The aim was to find which of 11 films that contain gallium had a minimum direct gap of 1.616 eV, within 0.060 eV. The minimum direct gap was calculated with PBE in VASP for one candidate at a time.

The table below gives the mean nearest-neighbour distance of every candidate, as known from previous calculations.

```
candidate         crystal structure                     film  mean nearest-neighbour distance (Å)
GaP(110)                zinc blende                    7.8 Å                               2.3566
Ga2SbAs(11-20)                  R3m                    8.5 Å                               2.5295
Ga2O3(100)                     C2/m                   12.1 Å                               1.8885
YSc2GaN4(110)                     –  10 Å, Ga at the surface                               2.1658
Ga3In2P5(100)                  Imm2                    6.0 Å                               2.4030
AlGaPN(11-20)                  P3m1                    5.3 Å                               1.9848
Al2GaAs2N(100)                 Imm2                    3.8 Å                               2.0358
Al2GaAs2P(010)                 Imm2                   18.0 Å                               2.4126
GaInO3(100)                    C2/m                   12.9 Å                               1.9300
AlGaInSb3(11-20)               P3m1                    4.5 Å                               2.6814
GaInBiAs(11-20)                 R3m                    8.9 Å                               2.6022
```

For films that contain gallium, previous results indicated that the mean nearest-neighbour distance and the minimum direct gap mostly moved in opposite directions, those with a larger mean nearest-neighbour distance having a smaller minimum direct gap. This informed the selection. GaP(110) was calculated first, and its minimum direct gap was found to be 1.864 eV. The value lay above the target, so the search moved to a larger mean nearest-neighbour distance. For Al2GaAs2P(010), with 2.4126 Å, the calculation gave 1.597 eV. With this result the search was complete, as the crystal met the target.